## Target mean nearest-neighbour distance of SnPb4TeS4 (R3m): determination of the strain along [010] under uniaxial stress

At which strain along [010] under uniaxial stress does the mean nearest-neighbour distance of SnPb4TeS4 (R3m) reach 2.9516 Å, within 0.0009 Å? Calculations with PBEsol in VASP answer this. Calculations are available only at 0, +1.5, +3 and +4.5 %.

At +1.5 %, the first result is 2.9471 Å.

The value is too low. With only one run, the direction is unknown, so 0 % is tried next and gives 2.9519 Å.

The target 2.9516 Å is met within the tolerance, which ends the search after two runs.

Interpolated between runs, 2.9516 Å corresponds to about +0.09 %.